### Adjusting biaxial strain in the (100) plane to reach a given mean nearest-neighbour distance in Lu2Si2O7 (C2/m)

This search finds the biaxial strain in the (100) plane for which Lu2Si2O7 (C2/m) reaches a mean nearest-neighbour distance of 1.738 Å, with a tolerance of 0.001 Å. Runs use r2SCAN in the unnamed code. Only the following settings are available for runs: -3, -1.5, 0, +1.5 and +3 %.

The first run, at 0 %, gives 1.731 Å. The current value is too low, and stretching a crystal usually moves its atoms apart. The search therefore moves to +1.5 %. The result there is 1.738 Å. That meets the target within the tolerance. The search stops here after two runs.